We run VASP 6.6.1 with SCAN on K2TeO3 (P-3) and change the share of K replaced by Na until the volume per atom lands on 15.905 Å³, within 0.300 Å³. We can only run calculations at 0, 25, 75 and 100 %, so those are the settings we have to work with.

We start at 0 % and get 19.831 Å³.
Starting at an end of the range, we get a value that is too high. That leaves one direction to search in. 25 % comes next and gives 18.089 Å³.
Fitting a straight line to the last two results, we land at roughly 56 %. The closest setting is 75 %, and there we get 16.032 Å³.
We now hit 15.905 Å³ within the tolerance, which finishes the search after three runs.

Let's put every run in one table, in the order we made them.

```
share replaced (%),volume per atom (Å³)
0,19.831
25,18.089
75,16.032
```